# TaWMo2Si4Ge4 (Imm2): pressure required for a target density

The aim is the pressure that brings the density of TaWMo2Si4Ge4 (Imm2) to 9.9 g/cm³, within 0.1 g/cm³. Calculations with PBE in CP2K 2026.2 answer this. The accessible settings are limited to 0, 5, 10 and 20 GPa.

Starting at 5 GPa, the result is 9.2 g/cm³. The value so far is too low. Since pressure raises the density, the next setting is 20 GPa, which gives 9.8 g/cm³. This is within tolerance of the target, and the search ends.